## Pressure required for a target lattice parameter c in CoRuMo4 (R-3m)

For CoRuMo4 (R-3m), the pressure giving a lattice parameter c of 24.30 Å, within 0.01 Å, was sought. The runs used LDA in SIESTA. Runs were available for 0, 1.5, 3 and 6 GPa, and only for these.

The run at 0 GPa came first and yielded 24.18 Å. With the first run at the end of the range and its value too low, only one direction was left to search. The run at 3 GPa followed and returned 24.25 Å. A straight line through the last two runs reached the target at about 5.1 GPa. The nearest available setting was 6 GPa, which gave 24.30 Å. This lay close enough to 24.30 Å, and the search was ended after three runs.